Screening crystals of two elements for a target mean nearest-neighbour distance

Which of 10 crystals of two elements has a mean nearest-neighbour distance of 2.160 Å, to within 0.030 Å? The mean nearest-neighbour distance is calculated with HSE06 in the unnamed plane-wave code, one candidate at a time.

For every candidate the mean atomic mass is known beforehand, as listed here.

```
candidate         mean atomic mass (u)
Ta2N (P-31m)                    125.30
Zr2S (P6_3/mmc)                  71.50
InAu (NiAs type)                155.89
NbB (Cmcm)                       51.86
HfCo (CsCl type)                118.71
Ta2Co (I4/mcm)                  140.28
GeN2 (Pa-3)                      33.55
V2C (CdI2 type)                  37.96
LiNi8 (I4/mmm)                   52.94
GaAs (rock salt)                 72.32
```

Earlier results for crystals of two elements show that those with a higher mean atomic mass mostly have a larger mean nearest-neighbour distance. We use this to guide the choice.

The first candidate is LiNi8, whose mean nearest-neighbour distance comes out at 2.467 Å.

The result is above the target. The next candidate should have a lower mean atomic mass, and GeN2, at 33.55 u, gives 1.626 Å.

The straight line through the last pair of results reaches the target at a mean atomic mass of about 45.86 u. We therefore take NbB, whose mean atomic mass is 51.86 u, and find 2.139 Å.

This is the crystal we were looking for, so the search ends here.